Searching among crystals of three elements for a crystal with a chosen effective hole mass

Calculations at the optB88-vdW level in SIESTA are used here to find, one by one, which of 16 crystals of three elements has an effective hole mass of 1.19 mₑ, within 0.03 mₑ.

Each candidate's band gap, taken from earlier calculations, appears in the following table.

| candidate | band gap (eV) |
|---|---|
| HfPtS4 (P2/m) | 0.63 |
| Sc3AlN4 (Imm2) | 0.94 |
| CaSO4 (Cmcm) | 5.73 |
| Ta2CdO6 (C2/m) | 3.69 |
| LaIO (P4/nmm) | 3.18 |
| Sc4GeTe7 (P-3m1) | 0.58 |
| Mg6Se5S (R3) | 2.77 |
| Li6SeS2 (I4/mmm) | 3.42 |
| YIO (P4/nmm) | 3.35 |
| InPO3 (R3m) | 0.58 |
| AlIn4P5 (R3m) | 0.70 |
| MgZnO2 (P-4m2) | 2.06 |
| HgPbS2 (P3m1) | 0.84 |
| PtSnS4 (C2/m) | 0.59 |
| ZnSiN2 (Pna2_1) | 3.58 |
| YAlO3 (cubic perovskite) | 2.86 |

Earlier results for crystals of three elements show that those with a larger band gap mostly have a larger effective hole mass. This guides the choice among the candidates.

A first calculation on Sc4GeTe7 yields 0.37 mₑ. The value lies below the target. A candidate with a larger band gap is needed. Mg6Se5S, at 2.77 eV, gives 0.67 mₑ. Since the result is too low, ZnSiN2 is chosen next for its larger band gap of 3.58 eV, and it gives 1.21 mₑ. Here the result is within the tolerance around the target 1.19 mₑ, so this is the crystal sought.